GeSn3O8 (C2/m): the share of Sn replaced by Ti required for a prescribed density

The aim was to find the share of Sn replaced by Ti that brings the density of GeSn3O8 (C2/m) to 5.9 g/cm³, within a tolerance of 0.1 g/cm³, on the basis of MACE-MPA-0 calculations carried out in MACE. Runs can be carried out only at 0, 33.3, 66.7 and 100 %, with no intermediate settings.

A first calculation at 0 % gives a value of 6.5 g/cm³. With the first run placed at one end of the range of settings and its result too high, all remaining candidates lie on a single side. Among them, 33.3 % comes next, and it gives 5.9 g/cm³. After two runs, the setting 33.3 % yields 5.9 g/cm³, which satisfies the target of 5.9 g/cm³.